The biaxial strain in the (001) plane is sought at which the minimum direct gap of Sr2ZrSnO6 (P4/m) comes to 3.784 eV, within 0.020 eV. The minimum direct gap is calculated with PBE in CP2K 2026.2. Before these calculations, the structures had been relaxed with PBEsol. Given: calculations can be carried out at -1, 0, +1 and +2 % and at no intermediate or further setting.

First run, at 0 %: 3.835 eV.

The value is too high. One run does not give the direction, so a second run follows at +1 %: 3.711 eV.

No setting meets the target. The neighbouring settings 0 % and +1 % give results on either side of 3.784 eV, but neither lies within the tolerance. The closer is 0 %, with 3.835 eV. Linear interpolation between the two results reaches the target at about +0.4 %.